# Finding a chosen effective electron mass in one of the crystals that contain silicon

Candidates: 11 crystals that contain silicon. Wanted: an effective electron mass of 0.295 mₑ, tolerance 0.050 mₑ. The effective electron mass is computed candidate by candidate with AM05 in SIESTA 5.4.2. Known band gaps from earlier calculations, listed by candidate:

\begin{tabular}{lr}
\hline
candidate & band gap (eV) \\
\hline
HfSiO4 (Cmmm) & 1.704 \\
Si4GeSn (C222\_1) & 0.418 \\
ZrHfSiGeO8 (I-4) & 4.129 \\
SiO2 (rutile) & 5.197 \\
Mg2TiSiO6 (Cm) & 3.619 \\
Li2SiN2 (I4/mmm) & 0.855 \\
Mg3ZnSi2O8 (R-3m) & 3.606 \\
ZrSiO4 (Cmmm) & 1.262 \\
CdSiAs2 (I-42d) & 0.624 \\
Na4SiGeO6 (Cm) & 3.313 \\
SiC (wurtzite) & 2.149 \\
\hline
\end{tabular}

Known trend for crystals that contain silicon: band gap and effective electron mass mostly rise together. The choice of candidates follows this. First: HfSiO4. Result: 0.512 mₑ. The result is above the target. Li2SiN2 has a smaller band gap (0.855 eV) and is tried next. It gives 0.364 mₑ. Linear estimate from the last two results: band gap of about 0.459 eV. Nearest remaining candidate: Si4GeSn, 0.418 eV. Result: 0.274 mₑ. This crystal fits. The search is complete after three runs.